Using the unnamed code with LDA, we search for the pressure that brings the volume per atom of HgPbS2 (R-3m) to 20.254 Å³ within 0.090 Å³. Only the settings 0, 2, 4, 6 and 8 GPa are admissible for the calculations.

We start at 2 GPa and obtain 21.587 Å³.

The value obtained so far is too high. It is known that pressure lowers the volume per atom, so the search moves to 6 GPa and obtains 20.684 Å³.

Drawing a straight line through the last two results points to about 7.9 GPa. The run at 8 GPa, closest to this, gives 20.304 Å³.

This lies within the tolerance, and the search ends after three runs.